Target: a mean nearest-neighbour distance of 2.161 Å, within 0.020 Å. Candidates: 12 crystals of space group I4/mmm. Method: PBEsol in VASP, one crystal per run. For each candidate the mean atomic mass is known in advance. The values are as follows.

| candidate | mean atomic mass (u) |
|---|---|
| Sr5Se4O | 77 |
| LaGe2 | 95 |
| Nb3Pd4 | 101 |
| Sr3Sn2O7 | 51 |
| Zr4CrC2N3 | 48 |
| MgInNi2 | 64 |
| LaAl4 | 49 |
| LuFe2Si2 | 69 |
| CeCo2Si2 | 63 |
| Zr4HfC2N3 | 61 |
| Cd3Te2S | 104 |
| Zr2Nb3N5 | 53 |

Earlier results for crystals of space group I4/mmm show that those with a higher mean atomic mass mostly have a larger mean nearest-neighbour distance. We use this to guide the choice of the next candidate. We start with LuFe2Si2. It gives 2.387 Å. To bring the value down toward the target, we try a lower mean atomic mass. Sr3Sn2O7, at 51 u, gives 2.165 Å. This is close enough to the target, and the search among the candidates ends here after two runs.